**Which of the crystals that contain lanthanum has the wanted density of states near the Fermi level**

Of 10 crystals that contain lanthanum, I want the one whose density of states near the Fermi level is 1.38 states/eV per atom, within 0.03 states/eV per atom. Calculations with PBEsol in VASP 6.6.1 are done for one candidate at a time. The mean nearest-neighbour distance of each candidate is known from earlier calculations and is listed below.

```
candidate   structure  mean nearest-neighbour distance (Å)
La2VNiO6       P4/mmm                               2.0499
La2InSi2Pb       Imm2                               2.8202
LaFeO3           Imma                               2.0287
LaCoAuGe2       I-4m2                               2.6452
LaMnSi2          Cmcm                               2.5384
LaSc2TiO6         R32                               2.0233
LaRu3Pb2       P6/mmm                               2.8075
LaHg        CsCl type                               3.3272
LaCd2Ge2        P-3m1                               2.7796
La2TiGaS6       Fm-3m                               2.5243
```

For crystals that contain lanthanum, those whose mean nearest-neighbour distance is larger have mostly had a density of states near the Fermi level that is higher as well, according to earlier results. That guides which candidate comes next.

LaCoAuGe2 is calculated first and gives 0.61 states/eV per atom.

The result is below the target. I turn to a crystal with a larger mean nearest-neighbour distance, LaHg (3.3272 Å), which gives 1.37 states/eV per atom.

So this is the crystal that fits the target of 1.38 states/eV per atom. The search ends after two runs.